Finding the biaxial strain in the (0001) plane at which AlGaIn2O6 (R3) reaches a target band gap

The aim is to find the biaxial strain in the (0001) plane at which AlGaIn2O6 (R3) has a band gap of 2.177 eV, to within 0.020 eV. The runs use PBE in VASP 6.6.1. Only a fixed set of settings can be run here: -4.5, -3, -1.5 and 0 %.

We start at 0 % and get 1.855 eV. Too low on the first run, at the edge of the range. Only one direction is left to search. With -1.5 %, the result is 2.016 eV. Going by a straight line through the last two results, the target should be near -3.0 %. At -3 %, the nearest setting, we get 2.114 eV. The linear estimate from the last two runs is about -4.0 %. The closest available setting is -4.5 %, and it gives 2.168 eV. Close enough to the target of 2.177 eV. The search ends after four runs.